The aim is to identify one of 9 crystals of space group I-42m with a minimum direct gap of 1.24 eV, accurate to 0.10 eV, and mBJ calculations in VASP are carried out candidate by candidate. All crystals were first relaxed at the r2SCAN level, and these structures were then used throughout. The table below gives the mean atomic mass of each candidate, which is known beforehand.

| candidate | mean atomic mass (u) |
|---|---|
| CdAg2GeSe4 | 89.58 |
| ScTi2AgO6 | 34.46 |
| Cs3TaO8 | 58.97 |
| ZnAu2SnS4 | 88.28 |
| Mg2GaAgSe4 | 67.76 |
| ScTi2AuO6 | 43.37 |
| ZnAu2GeS4 | 82.52 |
| ZnAu2SiS4 | 76.96 |
| LiLaTi2O6 | 33.76 |

Earlier results for crystals of space group I-42m show that those with a higher mean atomic mass mostly have a smaller minimum direct gap, and this trend guided the choice of candidates.

The first calculation, for CdAg2GeSe4, returns 0.89 eV. Since the target is undershot, the next candidate is ZnAu2SnS4, whose mean atomic mass is lower at 88.28 u, and it returns 0.15 eV. Contrary to the guiding rule, the result for ZnAu2SnS4 lies further from the target, so factors other than the mean atomic mass also play a part. Because the last value is too low, ZnAu2SiS4 is chosen next for its lower mean atomic mass of 76.96 u, yielding 1.31 eV. This crystal is therefore the one that was sought, and the search ended there.